This search goes through 11 films that contain germanium, one at a time, until one shows a work function of 3.50 eV within 0.05 eV. Method: LDA in the unnamed plane-wave code. The candidates, with mean nearest-neighbour distance as known from earlier calculations:

| candidate | crystal structure | film | mean nearest-neighbour distance (Å) |
|---|---|---|---|
| Si3GeSnC3(11-20) | P3m1 | 5.0 Å | 1.9106 |
| TaAlGe(0001) | – | 9 Å, Al at the surface | 2.6144 |
| Ni4Si2GeSn(100) | – | 9 Å, Sn at the surface | 2.3109 |
| Ni2SiGe(100) | P2_1 | 9.1 Å | 2.3049 |
| Si3Ge3Sn2C2(11-20) | R3m | 7.4 Å | 2.1234 |
| CaGe(001) | Cmcm | 15.7 Å | 2.7758 |
| GeSn(11-20) | NiAs type | 9.7 Å | 2.7884 |
| BaGe2Sn(001) | Cmcm | 5.2 Å | 2.8255 |
| Ni3SiGe2(100) | – | 8 Å, Si at the surface | 2.2809 |
| CoGe(100) | C2/m | 11.3 Å | 2.3178 |
| TaGe2(0001) | – | 9 Å, Ge at the surface | 2.5856 |

For films that contain germanium, earlier calculations found a smaller work function mostly where the mean nearest-neighbour distance is larger. The next candidate is picked on that basis. The search begins with Ni2SiGe(100), whose work function is 4.85 eV. Since the value is too high, BaGe2Sn(001) is tried next for its larger mean nearest-neighbour distance of 2.8255 Å. It gives 3.06 eV. Linear estimate from the last two results: a mean nearest-neighbour distance of about 2.6975 Å. Next is CaGe(001) (2.7758 Å), the closest left, with 3.50 eV. Found after three runs: this crystal is within the tolerance of the target value.